**Screening crystals of space group P3m1 for a target effective electron mass**

Which of 16 crystals of space group P3m1 has an effective electron mass of 0.74 mₑ, within 0.05 mₑ? Calculations in VASP with PBEsol answer this, one candidate after another. For each candidate, earlier calculations provide the band gap. The table collects these values.

\begin{tabular}{lr}
\hline
candidate & band gap (eV) \\
\hline
Hf3SnO8 & 3.884 \\
Mg3Zn2CdS6 & 1.903 \\
LiAgBrCl & 2.101 \\
YSc3Al2O9 & 2.901 \\
LaAl3O6 & 2.451 \\
Ca2BiCl & 0.936 \\
Si3CO8 & 5.085 \\
Ba3Sr2Ta2Nb2O15 & 3.046 \\
Mg3SbP & 0.617 \\
Be5CdSe6 & 1.421 \\
WSi2GeO8 & 2.494 \\
CaZn5O6 & 0.811 \\
Mg4GeSnO8 & 2.632 \\
Si9Ge2PbC12 & 1.543 \\
BeCd2SeS2 & 0.878 \\
AlGaBN3 & 2.737 \\
\hline
\end{tabular}

Earlier results for crystals of space group P3m1 help here. In them, band gap and effective electron mass mostly increase together. The choice of candidate follows from this.

We start with Mg3Zn2CdS6. The calculation gives 0.19 mₑ. Since the result is too low, the next candidate has a larger band gap. It is Ba3Sr2Ta2Nb2O15, whose band gap is 3.046 eV. The calculation gives 0.77 mₑ. This value is close enough to 0.74 mₑ. The search is complete after two runs.